Among 9 crystals that contain aluminium, a crystal with a minimum direct gap of 0.6 eV, within 0.1 eV, was sought. Candidates were calculated one after another with PBE+D3 in ABINIT 10.8.3. These calculations were based on structures that had earlier been relaxed with PBEsol. The mean atomic mass of each candidate was already known and is listed in the following table.

\begin{tabular}{lr}
\hline
candidate & mean atomic mass (u) \\
\hline
AlP (wurtzite) & 29.0 \\
GaAlP2 (Pmc2\_1) & 39.7 \\
AlInP2 (Pmc2\_1) & 50.9 \\
InAlN2 (Pmc2\_1) & 42.5 \\
Al3AsP2 (Imm2) & 36.3 \\
InAlSb2 (Pmc2\_1) & 96.3 \\
K2Al2Sb2O7 (P-3m1) & 37.5 \\
AlGaInSb3 (Imm2) & 96.1 \\
Al5SbAs4 (R3m) & 55.6 \\
\hline
\end{tabular}

Among crystals that contain aluminium, earlier results had shown that a higher mean atomic mass was mostly accompanied by a smaller minimum direct gap. I used this to choose the next candidate. Starting with K2Al2Sb2O7, the minimum direct gap was found to be 3.6 eV. Since the result was too high, the next candidate was chosen with a higher mean atomic mass. This was InAlSb2 (96.3 u), which gave 0.6 eV. This was the crystal that had been sought, and the search ended there.